**The density of CoPSe3 (R-3) as a function of pressure**

We ask at which pressure the density of CoPSe3 (R-3) reaches 6.08 g/cm³, within 0.07 g/cm³, and answer with r2SCAN+rVV10 calculations in VASP 6.6.1. Runs are available at 0, 2, 4 and 8 GPa and at no other setting.

At 8 GPa, the first calculation yields 6.24 g/cm³.

It is known that pressure raises the density. As the present result is too high, the search continues with 4 GPa and finds 5.90 g/cm³.

The search ends without a suitable setting. The target of 6.08 g/cm³ lies between the results for 4 GPa and 8 GPa, which are neighbours, but neither falls within the tolerance. The closest is 8 GPa, with 6.24 g/cm³, and a straight line between the two results reaches the target at about 6.1 GPa.